Task: among 15 crystals that contain gallium, find one with an effective electron mass of 0.543 mₑ, within 0.030 mₑ. Each candidate is calculated separately with PBE in VASP.

Earlier calculations give the band gap of each candidate, listed in the table below.

```
candidate           band gap (eV)
Sc3Ga2InN6 (C2)               1.7
Ga4As3P (P3m1)                0.4
Lu3GaO6 (Cm)                  3.0
GaB2P3 (I-4m2)                0.5
YAlGaN3 (P2_1)                2.5
Sc3GaIn2N6 (P31m)             1.5
AlGaBP3 (Imm2)                0.8
ScAl2GaB2N6 (Cm)              2.1
Al3GaIn4As2P6 (Pm)            0.4
Al2Ga2SnO8 (C2/m)             2.5
Al2Ga2Se3S3 (P1)              1.6
Al3Ga5As8 (Cm)                0.7
AlGa2In3P6 (Pm)               1.0
AlGa3In2N6 (Pm)               0.6
Sc5Ga2N7 (C2/m)               0.5
```

Among crystals that contain gallium, earlier results show that a larger band gap mostly goes with a larger effective electron mass. We use this to choose the next candidate.

As a first candidate, AlGa3In2N6 gives 0.095 mₑ. That is too low, so the next candidate should have a larger band gap: Sc3GaIn2N6, with 1.5 eV. It gives 0.199 mₑ. Since the result is too low, we pick a crystal with a larger band gap, namely ScAl2GaB2N6 (2.1 eV), and get 1.711 mₑ. Taking a straight line through the last two points, the target falls at a band gap of about 1.6 eV. Nearest among the rest is Al2Ga2Se3S3 at 1.6 eV, giving 0.239 mₑ. Drawing a straight line through the last two results gives a band gap of about 1.7 eV. The closest remaining candidate is Sc3Ga2InN6, at 1.7 eV, which gives 0.561 mₑ. Here the search ends, since this is the crystal we wanted.